For TlGeI3 (R3m), we look for the strain along [0001] under uniaxial stress that brings the band gap to 1.14 eV, within 0.01 eV. The runs are done with r2SCAN in GPAW. Runs can only be done at -0.8, 0, +0.8 and +1.6 %. Nothing in between is available.

Starting at 0 %, the calculation returns 1.09 eV.

This is too low, and a single run does not show which way to go. A second run at +1.6 % gives 1.19 eV.

A straight line through the last two runs reaches the target at about +0.80 %. The nearest available setting is +0.8 %, which gives 1.14 eV.

That is close enough to the target of 1.14 eV, so the search stops here after three runs.